Tuning the maximum atomic spin moment of Mn2CoNi (Pmmm) through the biaxial strain in the (001) plane

To find the biaxial strain in the (001) plane at which Mn2CoNi (Pmmm) attains a maximum atomic spin moment of 2.02 μB, within 0.01 μB, we performed a series of PBEsol calculations with VASP 6.6.1. Since runs are possible only at -2, -1, 0, +1 and +2 %, the answer is restricted to these values.

Starting at 0 %, we obtain 2.14 μB.

With the value above the target and only one run available, we probed the dependence with a calculation at +2 %, which gives 2.27 μB.

A straight line through the last two results reaches the target at about -1.8 %. The nearest available setting is -2 %, which gives 2.01 μB.

The result is thus within the tolerance, and the search concluded after three runs in total.